Target: a minimum direct gap of 0.389 eV (tolerance 0.020 eV) for B3PN2 (Imm2), to be reached by adjusting the strain along [100] under uniaxial stress. Method LDA, code Quantum ESPRESSO 7.5. Calculations are limited to -1.6, -0.8, 0, +0.8 and +1.6 %.

The first run, at 0 %, gives 0.499 eV. Too high. To find the direction, a second run follows at +1.6 %, giving 0.692 eV. From the last two runs, a linear estimate gives roughly −0.91 %. The closest setting that can be used is −0.8 %. It yields 0.380 eV. That meets the target of 0.389 eV. Search complete.